For GaAlN2 (P3m1), which biaxial strain in the (0001) plane gives a minimum direct gap of 4.266 eV? A result within 0.010 eV counts. We find out with HSE06@PBE in GPAW. We did not relax the structures with the same method. That step was done with PBEsol. Keep the available settings in mind. They are -2.4, -1.2, 0, +1.2 and +2.4 %, and nothing in between.

First run: at 0 %, we get 4.197 eV. We are below the target, but one run gives no direction. The second run, at -2.4 %, gives 4.304 eV. From the last two runs, a linear estimate puts the target at about -1.5 %. We take -1.2 %, the closest available. It gives 4.268 eV. Good, that is within the tolerance. No more runs are needed.

Here are all the runs from above, in the order in which they were done.

| strain (%) | minimum direct gap (eV) |
|---|---|
| 0 | 4.197 |
| -2.4 | 4.304 |
| -1.2 | 4.268 |